## Search over share of Sb replaced by As for a given lattice parameter c of AlIn4Sb5 (I-4)

The aim of this series of runs is to find the share of Sb replaced by As at which the lattice parameter c of AlIn4Sb5 (I-4) reaches 6.45 Å, within 0.02 Å. Each run is a PBE calculation in VASP 6.6.1. Because runs are possible only at 0, 20, 60, 80 and 100 %, any setting outside this list lies beyond what the data set can address.

A first calculation at 100 % returns 6.10 Å.

The search began at one end of the settings, where the result turned out too low. Only one direction was left open after that, and the following run, at 80 %, gave 6.19 Å.

Drawing a straight line through the two most recent results puts the target at about 22 %. The closest setting that can be used is 20 %, which gives 6.46 Å.

With this the search was complete, since the result is within the tolerance.